For RuSi (P2_13) we seek the biaxial strain in the (001) plane that brings its in-plane stress to 4.193 GPa, allowing a tolerance of 0.500 GPa. The calculations are run with r2SCAN in the unnamed plane-wave code. The calculations can be carried out only at the following settings: -1.5, -0.75, +0.75 and +1.5 %.

The opening run is made at -0.75 %, and it returns -2.424 GPa. Our value is too low at this stage. Since more stretching needs more tensile stress, the next setting to try is +0.75 %, and it gives 2.289 GPa. From a linear estimate, about +1.36 % should hit the target. The closest available setting is +1.5 %, and its result is 4.471 GPa. This is within the tolerance, so the search stops here.